Tuning the maximum zone-centre phonon frequency without LO shift of HfO2 (I4_1/amd) through the biaxial strain in the (001) plane

To find the biaxial strain in the (001) plane at which HfO2 (I4_1/amd) attains a maximum zone-centre phonon frequency without LO shift of 678 cm⁻¹, within 3 cm⁻¹, we performed a series of r2SCAN calculations with VASP 6.6.1. Since runs are possible only at -1, -0.5, 0, +0.5 and +1 %, the answer is restricted to these values.

Starting at 0 %, we obtain 666 cm⁻¹. As this falls short of the target and the direction of the dependence was not yet known, we made a second run at +0.5 % and obtained 654 cm⁻¹.

Drawing a straight line through the last two points suggests that the target is reached at roughly −0.50 %. At the nearest available setting, −0.5 %, the calculation yields 680 cm⁻¹. This value lies within the tolerance, so the search was complete after three runs.

The following table reports each of these runs in turn, following the order in which they were performed.

```
strain (%)	max. phonon at Γ, no LO shift (cm⁻¹)
0	666
0.5	654
-0.5	680
```